### Tuning the volume per atom of TaW2N3 (Amm2) by share of N replaced by C

We want to find the share of N replaced by C at which the volume per atom of TaW2N3 (Amm2) reaches 10.549 Å³, within 0.020 Å³. To answer this, we run calculations with r2SCAN in VASP 6.6.1. Only the settings 0, 16.7, 50, 83.3 and 100 % are open to us for calculations.

The first run, at 100 %, gives 10.802 Å³. I start at one end of the range, and the result is too high. This leaves settings on one side only. With 83.3 %, the value becomes 10.722 Å³. We fit a straight line to the last two runs and find the target at roughly 47 %. Running at 50 %, the nearest available setting, gives 10.557 Å³. This meets the target of 10.549 Å³ within the tolerance, and the search finishes after three runs.